For ScAlIn2N4 (P2/m), the band gap should reach 1.945 eV, give or take 0.020 eV. The setting varied is the biaxial strain in the (001) plane, and each run uses HSE06 in the unnamed code. The crystal structures were relaxed with PBE before these calculations. Runs are available only at the following settings: -2, -1, 0, +1 and +2 %.

The first run, at +1 %, gives 1.756 eV. Too low so far. To find out which way to move, a second run is done at 0 %, with a result of 1.857 eV. The last two runs, joined by a straight line, give an estimate of about -0.9 %. The next run therefore goes to -1 %, the nearest available setting, giving 1.958 eV. This is close enough to 1.945 eV, so no further runs are needed.